Search among 15 crystals that contain tungsten for an elastic constant C44 of 80.9 GPa, within 8.0 GPa. Each elastic constant C44 is calculated separately, with PET-OMat-S in UPET 0.3.1.

From earlier calculations, the volume per atom is known for every candidate. It is listed below.

```
candidate         volume per atom (Å³)
Hf2WMo2C5 (R-3m)                  11.2
Cr2WMoN2 (P4mm)                   10.7
WTeO2 (P4/mmm)                    21.0
TaWS8 (P422)                      18.3
Ru3W2 (R-3m)                      14.8
HfWTe8 (P422)                     30.3
TiCu2AgW (I4mm)                   14.7
ZrTi2WN4 (P-3m1)                  10.6
TaWSiC (R3m)                      13.6
TaW6Mo (R-3m)                     16.3
CoPtW6 (Pm-3)                     15.5
TaCo4W (F-43m)                    12.3
TiW5N6 (P-31m)                    10.1
TiCo4W (F-43m)                    12.1
TiWN (P3m1)                       12.3
```

Earlier data on crystals that contain tungsten help here. Those with a larger volume per atom tend to have a lower elastic constant C44. So the volume per atom points to the next candidate. The search begins with CoPtW6, whose elastic constant C44 is 65.5 GPa. The result is below the target. So the next pick is TiCu2AgW, with a smaller volume per atom of 14.7 Å³. It gives 78.7 GPa. This is the crystal that was sought.